### Finding the right pressure for a chosen maximum zone-centre phonon frequency without LO shift in KLiTe2 (P6_3/mmc)

We want the pressure at which KLiTe2 (P6_3/mmc) has a maximum zone-centre phonon frequency without LO shift of 214 cm⁻¹, to within 2 cm⁻¹, and we find it with r2SCAN calculations in GPAW 26.7.0. Results can be obtained for 0, 1.5, 3 and 6 GPa and nothing in between.

The search opens at 0 GPa, with a result of 200 cm⁻¹. The opening run sat at one end of the range of settings, and its value was too low. With only one direction left to explore, we move to 1.5 GPa, which produces 209 cm⁻¹. Drawing a straight line through the last two results puts the target near 2.3 GPa. We take 3 GPa, the closest setting on offer, and get 215 cm⁻¹. With this result inside the tolerance, the search is complete after three runs.